Calculations with LDA in VASP were performed for one candidate at a time, in order to identify among 11 single layers one whose minimum direct gap is 1.76 eV, within 0.10 eV. For each candidate, the mean nearest-neighbour distance is known from previous calculations and is shown in the table below.

| candidate | mean nearest-neighbour distance (Å) |
|---|---|
| WSe2 | 2.51 |
| InSbTe2Se | 2.90 |
| Sc2GeTe4 | 2.85 |
| HgBr2 | 2.61 |
| BiSbTe2Se | 2.98 |
| HgCl2 | 2.48 |
| HgI2 | 2.78 |
| ZrO2 | 2.09 |
| TiSeS | 2.42 |
| Al3TeSeS | 2.41 |
| SnO | 2.21 |

Among single layers, a larger mean nearest-neighbour distance has been found in earlier results to go mostly with a smaller minimum direct gap, and the choice of candidates was guided accordingly. The first candidate is InSbTe2Se, whose minimum direct gap was calculated as 0.58 eV. Too low a result led to the choice of a crystal with a smaller mean nearest-neighbour distance, namely WSe2 (2.51 Å), which yielded 1.75 eV. This crystal was therefore identified as the one sought, after two runs.